Which of the crystals that contain arsenic has the wanted Young's modulus?

The task: find, among 14 crystals that contain arsenic, a crystal whose Young's modulus is 47 GPa, within 2 GPa. Each candidate gets its own MACE-MPA-0+D3(BJ) calculation in MACE 0.3.16.

The table lists the volume per atom of every candidate, taken from earlier calculations.

```
candidate,structure,volume per atom (Å³)
Ba2Ca2BiAsS,I4mm,33.41
Al4Ga2Sb3AsP2,P1,24.37
GaInAs2,P3m1,25.93
Al4SbAsP2,R3m,22.54
Sb3AsTe5S,R3m,28.71
Al6SbAs5,P3m1,23.58
GaIn7As2P6,Pm,25.85
In5SbAs2P2,I-4m2,28.64
Al2In3As5,Cm,26.03
Mg3ZnSi4As8,P1,22.99
Ge2AsP,Cm,21.88
Al2Ga2SbAs3,Cmm2,24.13
Ga3B2SbAs4,R3m,19.69
Ga2InSb2As,Cm,28.60
```

Earlier results for crystals that contain arsenic show that those with a larger volume per atom mostly have a lower Young's modulus. We use this to guide the choice.

We begin the search with GaInAs2 and obtain 65 GPa. We need a lower value, so we choose Sb3AsTe5S, with a larger volume per atom of 28.71 Å³. Its result is 48 GPa. That value matches the target, 47 GPa, and the search ends after two runs.